For CdTe (zinc blende), we search for the biaxial strain in the (001) plane that gives a volume per atom of 35.01 Å³ within 0.03 Å³, using Stillinger-Weber in LAMMPS. Runs exist only at the following settings: 0, +0.5, +1 and +1.5 %.

The search begins at +0.5 %, which gives 34.62 Å³. So far the result is too low. Because stretching a crystal usually gives it more volume, the next run uses +1.5 % and obtains 35.00 Å³. The target, 35.01 Å³, is reached within the tolerance, and the search stops.